# Share of Ti replaced by Nb and the lattice parameter c of Ti3TaAl8 (Cm)

At which share of Ti replaced by Nb does the lattice parameter c of Ti3TaAl8 (Cm) come to 6.408 Å, within a tolerance of 0.008 Å? This is established through calculations with PBEsol using CP2K. The set of permitted settings comprises 0, 33.3, 66.7 and 100 % and nothing beyond these.

The first run, at 100 %, gives 6.540 Å. The search began at the edge of the range of settings, where the computed value proved too high. All remaining candidates lie on a single side, and among them 66.7 % is examined next, with a result of 6.477 Å. According to a linear estimate from the last two runs, the target lies at about 30 %. The calculation is carried out at 33.3 %, the nearest available setting, and produces 6.410 Å. With this result the target of 6.408 Å is met within the tolerance, and the search is complete.

All of the runs are collected below, in the sequence in which they were made.

| share replaced (%) | c (Å) |
|---|---|
| 100 | 6.540 |
| 66.7 | 6.477 |
| 33.3 | 6.410 |